The aim was to find the biaxial strain in the (001) plane at which the volume per atom of FeCoNiPt (Pmmm) reached 12.36 Å³, within 0.01 Å³. Each run was a PBE calculation in Quantum ESPRESSO 7.5. The calculations could be set up only at the following settings: -0.75, 0, +0.75 and +1.5 %.

The search began at 0 %, which gave 12.46 Å³. At this point the result was too high. It is known that stretching a crystal usually gives it more volume, so the search moved to -0.75 %. This gave 12.36 Å³. This met the target within the tolerance. In all, two runs were made.